This search looks for the biaxial strain in the (0001) plane at which the minimum direct gap of Ge3N4 (P6_3/m) equals 2.041 eV within 0.020 eV. Each run is an RPBE calculation in VASP 6.6.1. The crystal structures used here had been relaxed beforehand with PBEsol. Only the following settings can be used for a run: -0.5, 0, +0.5 and +1 %.

My first run is at 0 % and gives 2.215 eV. Since the result is too high and one point does not show the direction, I add a run at -0.5 %. It yields 2.317 eV. A straight line through the last two runs reaches the target at about +0.85 %. The nearest available setting is +1 %, which gives 1.987 eV. The target lies between the results at 0 % and +1 %, so I run at +0.5 %, which lies between them. It gives 2.104 eV. Neither +0.5 % nor +1 % is close enough, although the target of 2.041 eV lies between their results and no setting sits between them. The better of the two is +1 % at 1.987 eV. Drawing a straight line between the two results, I estimate about +0.77 %.